**NaLaTe2 (R-3m): matching a target mean nearest-neighbour distance by adjusting the thickness of a film with (10-10) faces**

This search asks which thickness of a film with (10-10) faces gives NaLaTe2 (R-3m) a mean nearest-neighbour distance of 3.0582 Å, within 0.0020 Å. The calculations are done with PET-OMat-S+D3(BJ) in UPET 0.3.1. Runs can be done at 4, 5.3, 6.6 and 7.9 Å, but not at any setting in between or beyond.

Our starting point is 4 Å, which gives 3.0151 Å. The first run used the setting at one end of the range, and its value came out too low. That leaves only settings on one side, so the next run uses 5.3 Å. It gives 3.0301 Å. The last step went the right way but not far enough, so the next run is at 6.6 Å, further on. It gives 3.0577 Å. That meets the target: at 6.6 Å the result is 3.0577 Å, after three runs in total.